Question: at which strain along [11-20] under uniaxial stress does Ga3In2N5 (R3m) reach a volume per atom of 13.042 Å³, to within 0.006 Å³? The answer comes from PET-MAD-S 1.6 calculations run in UPET. Runs exist for -0.5, 0, +0.5 and +1 % and for no other settings.

A first calculation at +0.5 % comes out at 13.056 Å³. So far the result is too high. We know that stretching a crystal usually gives it more volume, so the search moves to -0.5 %. That run gives 12.996 Å³. The target lies between the results at -0.5 % and +0.5 %, so the next run is at 0 %, in between. It gives 13.027 Å³. This search has no setting that works. The target of 13.042 Å³ sits between the results for 0 % and +0.5 %, which are next to each other among the available settings, and neither is close enough. Of the two, +0.5 % comes nearest with 13.056 Å³. A linear interpolation gives about +0.26 % for the target.